Screening crystals of space group P-6m2 for a chosen density

Here is a search problem. Which of these 11 crystals of space group P-6m2 has a density of 12.5 g/cm³ to within 0.3 g/cm³? We answer it with the unnamed code at the HSE06 level, one candidate after another. We already know the mean atomic mass of every candidate, as listed below.

```
candidate   mean atomic mass (u)
Mg4ZnNi3O8                 29.17
WMo3N4                     65.96
W3MoN4                     87.94
LaAlGe                     79.51
LaZnAl                     77.09
W3Mo2C5                    80.35
InAg6Sn                   110.09
TaNb4C2N3                  61.86
InAu2Bi                   179.44
InCu6Sn                    76.85
TaNi6Si4                   58.68
```

This trend holds for crystals of space group P-6m2 in earlier results: a higher mean atomic mass mostly comes with a higher density. It helps us decide which candidate to try.

As a first try we take InAg6Sn. The calculated density is 9.7 g/cm³. This is too low, so a crystal with a higher mean atomic mass is chosen next: InAu2Bi, with a mean atomic mass of 179.44 u. It gives 12.4 g/cm³. The result is close enough, so the search can stop here with this crystal.